Among 12 crystals that contain antimony, we look for one whose density equals 4.9 g/cm³, within 0.2 g/cm³, calculating one candidate after another with r2SCAN in VASP 6.6.1.

The mean atomic mass of each candidate is already known and appears in the table below.

```
candidate              mean atomic mass (u)
V3Rh12Sb (Im-3m)                       94.3
Al4SbAs3 (Pm-3m)                       56.8
In7Au4Sb (P-43m)                      142.8
AlIn5SbAs3P2 (Cm)                      84.1
Ti2Sb2O7 (Fd-3m)                       41.0
LiLaSb2O7 (I-4m2)                      45.6
Al3Sb2N (P3m1)                         56.4
GaBSb2 (P-4m2)                         81.0
ScPdSb (half-Heusler)                  91.0
CdSnSb2 (Amm2)                        118.7
TiSb (NiAs type)                       84.8
AlInSbN (R3m)                          69.4
```

The search draws on earlier results for crystals that contain antimony, which show that a higher mean atomic mass mostly comes with a higher density.

We start with AlInSbN, which gives 5.3 g/cm³. To bring the result down toward the target, we choose a lower mean atomic mass: Al4SbAs3 with 56.8 u, giving 4.8 g/cm³. This meets the target of 4.9 g/cm³, and the search stops after two runs.